### Screening of crystals that contain gallium for minimum direct gap

Which of 15 crystals that contain gallium has a minimum direct gap of 1.48 eV, within 0.10 eV? The minimum direct gap is calculated for one candidate at a time with HSE06 in VASP 6.6.1. All structures are those obtained by prior relaxation with PBEsol. The table lists the known mean atomic mass of every candidate.

| candidate | structure | mean atomic mass (u) |
|---|---|---|
| Ga2InAs3 | I-4m2 | 79.8 |
| Ga4InP5 | R3m | 54.9 |
| Ga4SbAs3 | I-42m | 78.2 |
| YGa2InO6 | R3 | 43.9 |
| GaCuW2O8 | P2 | 52.4 |
| YGaN2 | I4_1/amd | 46.7 |
| Al2GaSb2As | P3m1 | 73.7 |
| GaBP2 | P-4m2 | 35.6 |
| Ga2AgAuS4 | P222_1 | 71.6 |
| Al2GaIn3Sb6 | P-4m2 | 99.9 |
| VGaC2 | P6_3mc | 36.2 |
| GaCuSi2O6 | C2/c | 28.5 |
| Al4GaSb2P3 | R3m | 51.4 |
| Sc2GaInS6 | Cm | 46.7 |
| Ga4InP5 | I-4m2 | 54.9 |

Candidates are selected according to a trend among crystals that contain gallium: earlier results show that a higher mean atomic mass mostly goes with a smaller minimum direct gap. GaCuW2O8 is taken first and gives 1.37 eV. Since the value is too low, Al4GaSb2P3 follows, with its lower mean atomic mass of 51.4 u. The result is 0.54 eV. Against the rule of thumb, Al4GaSb2P3 lies further from the target, a sign that mean atomic mass is not all that counts. To raise the result, GaBP2, with a lower mean atomic mass of 35.6 u, is calculated next: 1.42 eV. It is thus the crystal sought, found after three runs.